Target: a mean nearest-neighbour distance of 2.613 Å (tolerance 0.001 Å) for Zn7HgTe7Se (Pm), adjusted through the strain along [001] under uniaxial stress. Method: r2SCAN, VASP 6.6.1. Within this data set, the setting takes the values -2, -1, 0, +1 and +2 % only.

The initial calculation at 0 % yields 2.618 Å.
It is known that stretching a crystal usually moves its atoms apart. As the value so far is too high, the next run used -2 % and yielded 2.608 Å.
From a straight line through the previous two runs, the target is expected at about -1.0 %. The next run was therefore made at -1 % and gives 2.614 Å.
The result agrees with the target of 2.613 Å within the tolerance, so no further runs were made.